Which of 10 crystals of space group I-42m that contain tellurium has an elastic constant C11 of 51.8 GPa, within 0.8 GPa? We calculated the elastic constant C11 with PBEsol in the unnamed plane-wave code, one candidate at a time. The formation energy of each candidate, known from earlier calculations, is listed in the following table.

```
candidate   formation energy (eV/atom)
ZnCu2GeTe4                      −0.137
CdAu2SnTe4                      −0.114
NaZn2AlTe4                      −0.462
MgCu2GeTe4                      −0.228
CdAu2GeTe4                      −0.073
CdAg2SnTe4                      −0.155
Ag2HgSiTe4                      −0.064
Cu2HgGeTe4                      −0.083
Mg2ZnHgTe4                      −0.536
AlAgHg2Te4                      −0.219
```

For crystals of space group I-42m that contain tellurium, earlier results indicate that the elastic constant C11 is mostly higher where the formation energy is higher. The search made use of this relation. The search started with AlAgHg2Te4, whose elastic constant C11 comes out as 59.2 GPa. Since the result is too high, NaZn2AlTe4, whose formation energy is lower at −0.462 eV/atom, was calculated next, giving 51.8 GPa. The result lies within the tolerance, and this crystal is therefore the one sought.